Finding the thickness of a film with (11-20) faces that gives RbSbF6 (R-3) the minimum direct gap we want

We want the thickness of a film with (11-20) faces at which the minimum direct gap of RbSbF6 (R-3) reaches 6.555 eV, within 0.020 eV, and we find it with r2SCAN calculations in VASP 6.6.1. We can only run calculations at 3.9, 7.7, 11.6 and 15.5 Å, so those are the settings we have to work with.

We begin with 15.5 Å, which gives 6.101 eV.

Starting at an end of the range, we get a value that is too low. That leaves one direction to search in. 11.6 Å comes next and gives 6.160 eV.

That step goes the right way but not far enough, so we push on to 3.9 Å, which gives 6.566 eV.

That is within the tolerance, so we stop here after three runs.